We want the thickness of a film with (10-10) faces at which ZnTe (wurtzite) has an electron affinity of 2.705 eV, within 0.020 eV. The calculations for this are done with PBE0@PBE in GPAW. Before these calculations, the crystal structures had been relaxed with a different method, PBE. For this question, the runs are limited to 3.8, 7.5, 11.3 and 15.1 Å. Other settings cannot be computed here.

At 11.3 Å, the first calculation gives 3.026 eV.

This value is above the target. With only one run, we cannot yet tell which direction helps, so we try 3.8 Å next and get 2.701 eV.

We have hit the target of 2.705 eV closely enough, so no more runs are needed. In total the search took two runs.